The question considered is which of 8 point defects in crystals that contain titanium reaches a change in volume per atom of 0.50 %, with a tolerance of 0.10 %. The change in volume per atom is computed candidate by candidate, with PBE+D3(BJ) in VASP. For reference, the distances to the site's neighbours of the candidates, taken from earlier calculations, are as follows.

```
candidate,crystal structure,defect,mean distance to neighbours (Å)
TiSeS,P3m1,8.33% Sb,2.85
Hf2TiSe6,C2/m,16.7% In,2.74
TiCl3,P6_3/mcm,16.7% Zr,2.50
Ti2Sn2SeS7,P3m1,"Al-doped, cell of 36 atoms",2.42
TiMoTe2Se2,P-6m2,"Br-doped, −0.8% biaxial strain in the (0001) plane, cell of 24 atoms",2.62
TiNbTe2Se2,Pm,"P-doped, cell of 24 atoms",2.42
TiSnTe2S2,P3m1,"Cl-doped, cell of 24 atoms",2.81
TiBr3,P6_3/mcm,"Sn-doped, cell of 24 atoms",2.90
```

For point defects in crystals that contain titanium, earlier results indicate that distance to the site's neighbours and change in volume per atom mostly rise together. Candidates with a larger distance to the site's neighbours are therefore expected to have a larger change in volume per atom.

The search starts with Cl-doped TiSnTe2S2, which gives 1.53 %. To bring the result down, a crystal with a smaller distance to the site's neighbours is chosen, namely Hf2TiSe6 with 16.7% In at 2.74 Å, and it yields 0.47 %. With this result the target of 0.50 % is met within the tolerance, and this crystal is therefore the answer.